## Adjusting biaxial strain in the (0001) plane to obtain a given in-plane stress for C (P6_3/mmc)

Using VASP with rev-vdW-DF2, I determine at which biaxial strain in the (0001) plane the in-plane stress of C (P6_3/mmc) is 5.8 GPa, to within 1.0 GPa. My calculations are restricted to the settings -1, -0.5, +0.5 and +1 %, so I cannot evaluate any value in between.

At -0.5 %, the first calculation yields -6.4 GPa. The last run left the value too low. Given that more stretching needs more tensile stress, the next setting should be +0.5 %. With it I get 6.1 GPa. The result lies within the tolerance. I end the search after two runs.